For Zn4TeSe2S (P-42m), the longitudinal speed of sound depends on the share of Zn replaced by Cd. Runs with PET-OMAD-S in UPET 0.3.1 find the share of Zn replaced by Cd that gives 3.563 km/s, within 0.030 km/s. Only the settings 25, 50, 75 and 100 % can be computed.

Run 1 is at 50 %. It gives 3.866 km/s. Too high. With one run, the way to go is unclear. The second run, at 25 %, gives 4.070 km/s.

Wrong direction. Next run on the other side, at 75 %: 3.696 km/s. The last two runs define a straight line. It meets the target near 93 %. The closest setting is 100 %, which gives 3.543 km/s. The target 3.563 km/s is met within the tolerance. The search ends here.

The table gives every run in sequence.

| share replaced (%) | longitudinal speed of sound (km/s) |
|---|---|
| 50 | 3.866 |
| 25 | 4.070 |
| 75 | 3.696 |
| 100 | 3.543 |